Calculations with PBE in GPAW 26.7.0 are made for one candidate after another, to find which of 12 crystals of space group Imm2 that contain sulfur has a minimum direct gap of 0.398 eV within 0.070 eV. Before these calculations, the structures were relaxed with PBEsol, which is not the method used here.

For all candidates the mean atomic mass is known in advance, as listed here.

| candidate | mean atomic mass (u) |
|---|---|
| CsTlP2S6 | 59 |
| Zn2HgSeS2 | 79 |
| Cd3TeSeS | 96 |
| Cd5SeS4 | 77 |
| ZnCd2S3 | 64 |
| Cd2HgSeS2 | 95 |
| Be2HgSeS2 | 60 |
| Mg3TeSeS | 52 |
| Cd5TeSe2S2 | 91 |
| Mg2HgSeS2 | 65 |
| Zn3TeSeS | 72 |
| MgZn2S3 | 42 |

Within crystals of space group Imm2 that contain sulfur, earlier data show that crystals with a higher mean atomic mass mostly have a smaller minimum direct gap. This is used to direct the search. First, ZnCd2S3 is calculated, giving 1.345 eV. As the value is above the target, Cd5TeSe2S2 is tried next, having a higher mean atomic mass (91 u). It yields 0.371 eV. This crystal fulfils the requirement. No further candidates are examined.